### Choosing the pressure that gives W2Mo3 (R-3m) a target density

The density of W2Mo3 (R-3m) is to be brought to 13.919 g/cm³, within 0.020 g/cm³, by choosing the pressure. Calculations use rSCAN in VASP. Only the settings 0, 2.5, 5 and 10 GPa are available for calculation.

A first calculation at 5 GPa gives 13.689 g/cm³.

The last result was too low. The relevant physical fact is that pressure raises the density. Accordingly, 10 GPa was chosen next. This run gave 13.925 g/cm³. This result matches the target of 13.919 g/cm³ within the tolerance. The search ends here, after two runs.